Crystals that contain oxygen: selection by density

This search covers 11 crystals that contain oxygen. The target is a density of 6.943 g/cm³, within 0.100 g/cm³, calculated with PBE in VASP 6.6.1 for one candidate at a time. The table below gives the known mean atomic mass of every candidate.

```
candidate	structure	mean atomic mass (u)
LuAlGaInO6	Cm	48
TiSnPb2O6	I4/m	68
Sr2ZrFeO6	Fm-3m	42
CeSiO4	I4_1/amd	39
Na2CuSi2O6	P2_1/c	24
Zn2GeSnO6	Ima2	42
MgV4Mn3O12	Im-3	29
NaTi2BiO6	C2/m	42
K2TaBiO6	P4/mmm	56
WSeO6	P4mm	45
WMoO5	Amm2	51
```

Within crystals that contain oxygen, earlier data show that crystals with a higher mean atomic mass mostly also have a higher density. This is used to direct the search.

Starting with MgV4Mn3O12, the result is 4.791 g/cm³. The value lies below the target. The next candidate has a higher mean atomic mass: WSeO6, at 45 u, which gives 5.276 g/cm³. This is too low, so a crystal with a higher mean atomic mass is taken next: K2TaBiO6, whose mean atomic mass is 56 u. It gives 6.588 g/cm³. As the value is below the target, TiSnPb2O6 is tried next, having a higher mean atomic mass (68 u). It yields 8.564 g/cm³. The search ends here without a match. On the results so far and the rule guiding the search, the sought crystal should have a mean atomic mass between 56 u and 68 u, but none of the untried candidates falls in that range. The nearest result was that of K2TaBiO6, at 6.588 g/cm³.